Among 10 crystals of space group C2/c, a band gap of 5.267 eV (tolerance 0.200 eV) is sought. Each candidate is calculated in turn with LAK using VASP. Structure relaxation was done separately, with r2SCAN, before these calculations. For all candidates, the mean atomic mass is known beforehand:

```
candidate  mean atomic mass (u)
NaCdBO3                    32.4
NbVO4                      34.6
FeSbO2F2                   41.3
NiSi                       43.4
Ta2O5                      63.1
AuPt2                     195.7
AgAuPt                    166.6
YScSi2O7                   27.5
SbO2                       51.3
Pd3Ir                     127.9
```

In earlier results for crystals of space group C2/c, the band gap is mostly smaller when the mean atomic mass is higher. This is used to choose the next candidate. The first candidate is SbO2, with a calculated band gap of 2.972 eV. Since the value is below the target, a candidate with a lower mean atomic mass follows: YScSi2O7, at 27.5 u. Result: 5.160 eV. This crystal meets the criterion, so no further candidates are checked.